### Share of As replaced by P required for a given lattice parameter a of AlGa3SbAs3 (Pmm2)

This section determines the share of As replaced by P required for AlGa3SbAs3 (Pmm2) to reach a lattice parameter a of 3.97 Å within 0.01 Å. All runs were performed in the unnamed code at the PBEsol level. The runs are restricted to the settings 0, 33.3, 66.7 and 100 %.

The search was started at 33.3 %, where a value of 4.05 Å was obtained. The value exceeds the target, and with a single point the direction of change is unknown. A second calculation at 100 % gave 3.97 Å. This lies within the tolerance, and the search was completed.